Which of these 9 crystals of space group F-43m that contain sulfur has an effective hole mass of 0.15 mₑ, within 0.03 mₑ? The effective hole mass is calculated with PBEsol in VASP, one candidate at a time.

Earlier calculations already give the band gap for every candidate, as listed here.

```
candidate  band gap (eV)
MgZnAl4S8            2.4
Cd8Te6SeS            0.5
Y4MgZnS8             1.0
MgIn4HgS8            0.9
MgSc4ZnS8            0.9
Zn8SeS6O             0.6
Cu8SeSO2             1.2
LiLu4ScS8            2.0
ScBSF4               1.9
```

As a guide, earlier results show that crystals of space group F-43m that contain sulfur with a larger band gap mostly have a larger effective hole mass.

First up is MgSc4ZnS8, with a result of 0.48 mₑ. Too high. Moving to a smaller band gap, the next choice is Cd8Te6SeS (0.5 eV), which yields 0.13 mₑ. That matches 0.15 mₑ within the tolerance, so this crystal is the one sought, found after two runs.